At which share of Y replaced by Sc does the lattice parameter a of YB2 (P6/mmm) reach 3.2072 Å, within 0.0070 Å? Calculations with PBEsol in GPAW answer this. Runs can only be done at 0, 25, 50, 75 and 100 %.

The search starts at 75 %. The result is 3.1646 Å. The value lies below the target. Since the direction is not yet known, a second run follows at 100 %. It gives 3.1252 Å.

By a linear estimate from the last two runs, the target lies at about 48 %. The next run uses the nearest setting, 50 %, and gives 3.2047 Å. That lies within the tolerance around the target of 3.2072 Å. The search stops here.